# Biaxial strain in the (001) plane needed for a given mean nearest-neighbour distance in Ti3AlC (Pm-3m)

At which biaxial strain in the (001) plane does the mean nearest-neighbour distance of Ti3AlC (Pm-3m) reach 2.2038 Å, within 0.0020 Å? Calculations with PET-OMAD-S in UPET 0.3.1 answer this. The runs are limited to -2.25, -1.5, -0.75 and 0 %.

First run: at 0 %, the value is 2.2416 Å.

So far the result is too high. Since stretching a crystal usually moves its atoms apart, the next run uses -0.75 %. The result is 2.2292 Å.

By a linear estimate, the target lies at about -2.29 %. The next run is at -2.25 %, the nearest available setting. It yields 2.2047 Å.

This is within the tolerance of the target, 2.2038 Å. The search ends here, after three runs.